# A target maximum zone-centre phonon frequency without LO shift among crystals that contain magnesium

The aim is to find, among 15 crystals that contain magnesium, one with a maximum zone-centre phonon frequency without LO shift of 220.82 cm⁻¹ (tolerance 20.00 cm⁻¹). Each candidate is calculated in turn with r2SCAN+rVV10 in VASP 6.6.1.

The mean atomic mass is already known for all candidates:

| candidate | mean atomic mass (u) |
|---|---|
| MgSnN2 (P3m1) | 43 |
| MgCdHgS3 (P3m1) | 72 |
| RbMgBO3 (P6_3/mmc) | 28 |
| MgHgS2 (R3m) | 72 |
| MgAu (CsCl type) | 111 |
| MgAg (CsCl type) | 66 |
| MgSn3O4 (P4mm) | 56 |
| MgZrGe2O5 (P3m1) | 38 |
| MgSc (CsCl type) | 35 |
| LiMg (CsCl type) | 16 |
| MgPd (CsCl type) | 65 |
| MgCdHgTe3 (P3m1) | 120 |
| MgCdHgSe3 (P3m1) | 96 |
| MgSe (rock salt) | 52 |
| MgI2 (CdI2 type) | 93 |

For crystals that contain magnesium, earlier results mostly pair a higher mean atomic mass with a lower maximum zone-centre phonon frequency without LO shift, and this guides the search. We start with MgSc, which gives 271.63 cm⁻¹. Too high. Next is MgSnN2, with the higher mean atomic mass of 43 u, giving 670.27 cm⁻¹. With MgSnN2, the value went the wrong way, which shows that the mean atomic mass is not the only factor. We go on. Since the value is too high, we pick MgI2 with its higher mean atomic mass (93 u) and obtain 263.31 cm⁻¹. From a straight line through the last two points, the mean atomic mass should be near 98 u. We choose MgCdHgSe3, with 96 u, and obtain 286.69 cm⁻¹. The result for MgCdHgSe3 went against the expected trend, so factors besides the mean atomic mass matter. The search goes on. Since the value is too high, we pick MgAu with its higher mean atomic mass (111 u) and obtain 207.21 cm⁻¹. The target, 220.82 cm⁻¹, is met within tolerance, so the search ends with this crystal after five runs.